Our task is to locate the biaxial strain in the (010) plane that brings the band gap of ScAlN2 (C2/m) to 0.717 eV, within 0.006 eV, by means of PBEsol calculations in the unnamed plane-wave code. Only the settings -1.6, -0.8, 0, +0.8 and +1.6 % may be used for runs. Intermediate values are not accessible.

A first calculation at 0 % gives a value of 0.680 eV.
Because the value is too low and its dependence on the setting is not yet known, a second run follows at −0.8 %. It gives 0.643 eV.
Drawing a straight line through the two most recent points, we expect the target at roughly +0.80 %. The closest setting we can use is +0.8 %. It gives 0.705 eV.
We have moved the right way but have not yet gone far enough. A run at +1.6 % gives 0.720 eV.
This value is close enough to 0.717 eV, and the search is complete after four runs.